### Finding the strain along [1-100] under uniaxial stress that gives NbSiC2 (R3m) a target uniaxial stress

For NbSiC2 (R3m), I searched for the strain along [1-100] under uniaxial stress that brings the uniaxial stress to -1.862 GPa ± 0.400 GPa. All runs used PET-OMAD-S in UPET 0.3.1. In this setup, runs are possible only at -1.5, -0.75, +0.75 and +1.5 %.

At +0.75 %, the first result was 2.106 GPa. The value so far is too high. Since more stretching needs more tensile stress, I moved to -0.75 %, which gave -1.854 GPa. The result lies within the tolerance of the target, so no further runs are needed.